Calculations with PBE in VASP serve to find the strain along [100] under uniaxial stress at which the band gap of Ga4InP5 (Imm2) equals 0.96 eV within 0.01 eV. No settings other than 0, +1.5, +3 and +4.5 % were accessible to the calculations.

The search starts at 0 %, which gives 1.19 eV. The value from the first run, made at an extreme setting, exceeds the target. With the search thus confined to one side, +3 % follows and gives 1.07 eV.

By a linear estimate from the last two runs, the target lies at about +5.8 %. The nearest setting, +4.5 %, yields 0.96 eV. The search thus ends after three runs, the target of 0.96 eV being met within the tolerance.